Thickness of a film with (010) faces as a route to a target mean nearest-neighbour distance in Ni3Pd2PtSi3 (Amm2)

For Ni3Pd2PtSi3 (Amm2), the aim is a mean nearest-neighbour distance of 2.314 Å, within 0.001 Å, and the thickness of a film with (010) faces needed for it is sought through calculations with PBEsol in the unnamed plane-wave code. Runs could be performed at 5.2, 10.5, 15.7 and 21 Å and at no other settings.

Starting at 10.5 Å, the value obtained is 2.325 Å. Too high as it stands, the result leaves the direction open, so the next run is placed at 5.2 Å. It gives 2.314 Å. That result is within the tolerance, and no further runs were needed.